The question was which of 8 crystals of space group P3m1 came to a minimum direct gap of 3.259 eV, within 0.040 eV. Candidates were calculated one after the other with SCAN in VASP. The calculations started from structures already relaxed with rev-vdW-DF2.

The mean atomic mass of each candidate was already known:

| candidate | mean atomic mass (u) |
|---|---|
| GaGe2BiSe5 | 91.0 |
| WMo2Se2S4 | 73.5 |
| Hf3Se2S4 | 91.3 |
| ScGe2SbS5 | 52.5 |
| ScGe2SbSe5 | 78.5 |
| AlBN2 | 16.5 |
| ScGe2SbTe5 | 105.6 |
| Sn3Se2S4 | 71.4 |

For crystals of space group P3m1, earlier results showed mean atomic mass and minimum direct gap moving in opposite directions: where the mean atomic mass was higher, the minimum direct gap was mostly smaller. The candidates were chosen accordingly.

1. The search began with Sn3Se2S4. Result: 1.405 eV.
2. Result too low. Moved to a lower mean atomic mass with AlBN2 (16.5 u): 3.237 eV.

The value fell within the tolerance, so the search ended with this crystal.